Our target is a substitution energy of 3.00 eV, with a tolerance of 0.20 eV, somewhere among 8 point defects in crystals that contain boron. We calculate the candidates one by one with HSE06 in the unnamed plane-wave code.

The following table gives the distance to the site's neighbours for each candidate, as obtained in earlier calculations.

\begin{tabular}{lrrr}
\hline
candidate & crystal structure & defect & mean distance to neighbours (Å) \\
\hline
SiB3 & Imma & Bi-doped, cell of 64 atoms & 2.20 \\
YB4 & P4/mbm & P-doped, cell of 40 atoms & 1.89 \\
W2B & I4/mcm & Nb-doped, cell of 24 atoms & 2.77 \\
VB2 & P6/mmm & Al-doped, cell of 24 atoms & 1.93 \\
BaGeB2O6 & R-3 & S-doped, cell of 40 atoms & 1.82 \\
BN & wurtzite & In-doped, cell of 72 atoms & 1.91 \\
BaBBiS4 & P-1 & In-doped, cell of 42 atoms & 2.44 \\
InAg2BSe4 & I-4 & Ti-doped, cell of 32 atoms & 2.49 \\
\hline
\end{tabular}

Among point defects in crystals that contain boron, a larger distance to the site's neighbours has mostly gone with a lower substitution energy in earlier results, and the search uses this to choose the next candidate. We start with S-doped BaGeB2O6, which gives 4.00 eV. Too high, so we choose a larger distance to the site's neighbours. The next candidate is In-doped BN (1.91 Å), which gives 10.19 eV. Against the rule of thumb, In-doped BN takes us further from the target. Clearly other factors matter besides the distance to the site's neighbours, so the search continues. Since the value is too high, we pick Ti-doped InAg2BSe4, whose distance to the site's neighbours is larger at 2.49 Å. The calculation gives −1.22 eV. A linear estimate based on the last two results points to a distance to the site's neighbours of about 2.28 Å. The nearest candidate still available is Bi-doped SiB3, with 2.20 Å. It gives 2.87 eV. This crystal therefore meets the target of 3.00 eV, and the search is complete after four runs.